# Finding a crystal with a chosen electron affinity among films with (001) faces

Task: among 13 films with (001) faces, find one with an electron affinity of 3.7 eV, within 0.2 eV. I compute one candidate at a time, using r2SCAN in VASP.

Earlier calculations give the band gap of each candidate:

```
candidate    crystal structure              film  band gap (eV)
ZrTiO4(001)               P2_1            10.2 Å           3.01
MgSe(001)            rock salt             8.2 Å           2.49
LiScO2(001)           P4_12_12             6.6 Å           3.87
CsI(001)             rock salt            11.7 Å           4.53
BaTeO3(001)             P2_1/m            13.5 Å           3.03
NaCl(001)            rock salt             8.4 Å           5.94
ZnSb(001)                 Pbca             4.0 Å           1.01
RbBSe3(001)             P2_1/c             5.9 Å           1.87
RhPSe(001)               P2_13            11.6 Å           0.27
SnO2(001)             P4_2/mnm             8.0 Å           1.06
SrWO4(001)              I4_1/a            11.8 Å           4.77
HfSnO4(001)             P2_1/c             5.3 Å           3.10
Si3Ge2(001)               C2/m  10.7 Å, H-capped           1.48
```

Previous results for films with (001) faces link band gap and electron affinity. Those with a larger band gap mostly have a smaller electron affinity, and I choose on that basis.

First candidate: NaCl(001). Result: 1.1 eV.

Below target. The next choice is ZrTiO4(001), with a smaller band gap of 3.01 eV, giving 1.2 eV.

Too low a result was obtained, and the next candidate, RhPSe(001), was picked for its smaller band gap of 0.27 eV. Its result is 4.9 eV.

The last two results, joined by a straight line, point to a band gap of about 1.16 eV. I pick SnO2(001), at 1.06 eV, and get 5.6 eV.

The result for SnO2(001) moved away from the target, against the rule of thumb. So the band gap is not all that counts. I continue. We need a larger band gap and take RbBSe3(001), with 1.87 eV. It returns 3.0 eV.

A straight line through the last two results puts the target at a band gap of about 1.65 eV. Of those left, Si3Ge2(001) comes nearest, at 1.48 eV. It gives 3.5 eV.

This crystal fits, which ends the search.